To locate the biaxial strain in the (001) plane at which SrTa2Bi2O9 (I4/mmm) attains a mean nearest-neighbour distance of 2.100 Å within 0.001 Å, we performed PBEsol calculations in VASP at several settings. Within the present set of calculations, the setting can take only the values -3, -2, -1 and 0 %, and values in between are not accessible.

A first calculation at 0 % gives a value of 2.104 Å. As the current result is too high and stretching a crystal usually moves its atoms apart, the search continues on the side this indicates, with -1 %. That run gives 2.100 Å. Since this falls inside the tolerance, the search ends, after two runs in total.